At which biaxial strain in the (010) plane does the mean nearest-neighbour distance of TaW3Se8 (Pmm2) reach 2.553 Å, within 0.001 Å? We answer this with PBE+D3(BJ) calculations in VASP. The calculations cover only the settings -1.5, 0, +1.5 and +3 %.

We begin at 0 % and obtain 2.544 Å. So far the value is too low. Given that stretching a crystal usually moves its atoms apart, the search turns to +3 %, where the calculation yields 2.564 Å. The last two runs, joined by a straight line, point to roughly +1.3 %. We choose +1.5 %, the nearest available setting, and find 2.554 Å. That meets the target: at +1.5 % the value is 2.554 Å, after three runs.